Tuning the minimum direct gap of Zn2TeS (R3m) by strain along [0001] under uniaxial stress

The aim here is a minimum direct gap of 0.165 eV for Zn2TeS (R3m), accurate to 0.006 eV, and the setting to vary is the strain along [0001] under uniaxial stress. All runs use PBE in VASP. It is worth stating the constraint explicitly: the only settings available for runs are 0, +0.75, +1.5 and +2.25 %.

At 0 %, the starting point, the result is 0.285 eV. With the first run at one end of the range and its value too high, there is only one direction left to search. +0.75 % comes next and yields 0.247 eV.

Treating the last two runs as lying on a straight line, the target falls at about +2.37 %. At +2.25 %, the nearest available setting, we find 0.164 eV. That meets the tolerance, and we can stop after three runs.